Target elastic constant C33 in crystals that contain cadmium

Which of 17 crystals that contain cadmium has an elastic constant C33 of 150.34 GPa, within 7.00 GPa? The elastic constant C33 is calculated with PET-OMat-S in UPET, one candidate at a time.

The table below lists the volume per atom of every candidate, taken from earlier calculations.

```
candidate             volume per atom (Å³)
Cd2AsCl (P3m1)                       31.23
ZnCdO2 (P4/mmm)                      12.15
Cd4Te2SeS (P3m1)                     32.03
CdSnTeSe (P3m1)                      35.48
MnCdTeSe (P3m1)                      24.39
CdCoC2S6 (R-3)                       17.29
MgCdGePbO6 (R3)                      12.08
MnZnCd2O4 (P3m1)                     15.15
CaCdCu4Sn2S8 (P-42m)                 22.19
Cd3Cu3P4 (P-42m)                     19.68
MgCdSn2P4 (I-4)                      25.86
LaCdGe (P-6m2)                       26.14
Be4CdTeS4 (R3m)                      18.01
Cd6TeSe5 (P3m1)                      30.92
MnBe3CdAu3 (R3)                      14.48
MgCd2AsP (P3m1)                      21.91
CdPbP2 (I-42d)                       27.89
```

Within crystals that contain cadmium, earlier results link a larger volume per atom to a lower elastic constant C33 in most cases. Candidates are chosen with this in mind.

For Cd4Te2SeS, the first candidate, the elastic constant C33 comes out at 67.92 GPa.

The result falls short of the target. Moving to a smaller volume per atom, we take MgCd2AsP (21.91 Å³), which gives 83.77 GPa.

Below target, so the search moves to ZnCdO2, with a smaller volume per atom (12.15 Å³), and obtains 193.85 GPa.

Joining the last two results by a straight line gives a volume per atom of roughly 16.01 Å³. Among those left, MnZnCd2O4 is nearest at 15.15 Å³. It yields 148.44 GPa.

This is the crystal the search was looking for.